The task is to find the strain along [0001] under uniaxial stress that brings the mean nearest-neighbour distance of Si3Ge5 (P3m1) to 2.4023 Å within 0.0020 Å. To this end, calculations were performed with PBEsol in CP2K. The runs are restricted to -3.6, -2.4, -1.2 and 0 %, and no other settings are available.

The initial run was made at -3.6 % and produced 2.3916 Å.

The value obtained so far is too low. Since stretching a crystal usually moves its atoms apart, the next run was made at -1.2 %, which gives 2.4114 Å.

A linear estimate from the last two results places the target at about -2.3 %. The run was made at -2.4 %, the closest setting available, and yielded 2.4024 Å.

The tolerance is met, and the search is accordingly closed.

For reference, all runs reported so far are summarised in the table below, in order of execution.

```
strain (%)  mean nearest-neighbour distance (Å)
-3.6                                     2.3916
-1.2                                     2.4114
-2.4                                     2.4024
```